## Which biaxial strain in the (0001) plane gives AlGaCu2O4 (P-3m1) the desired density

The goal is a density of 5.46 g/cm³ for AlGaCu2O4 (P-3m1), within 0.01 g/cm³. We vary the biaxial strain in the (0001) plane and calculate with SevenNet-l3i5 in SevenNet 0.13.0. Calculations are available only at -1, 0, +1 and +2 %.

The search begins at −1 %, with a result of 5.63 g/cm³.

The value so far is too high. Since stretching a crystal usually lowers its density, the next run uses +1 %. It gives 5.46 g/cm³.

This is within the tolerance of the target, so the search stops.